### Finding the thickness of a film with (11-20) faces that gives Al2PN (R3m) a wanted mean nearest-neighbour distance

Here we search for the thickness of a film with (11-20) faces that gives Al2PN (R3m) a mean nearest-neighbour distance of 1.947 Å, within 0.002 Å, using PBE+D3(BJ) in SIESTA 5.4.2. The choice is limited to 3.5, 5.2, 6.9 and 8.6 Å, the only settings at which runs can be made.

Start with 5.2 Å: the result is 1.985 Å.

The result lies above the target. A second run at 6.9 Å shows which way to go: it gives 1.986 Å.

The value moved the wrong way. On the other side, at 3.5 Å, it is 1.947 Å.

This is within the tolerance, so the search stops here.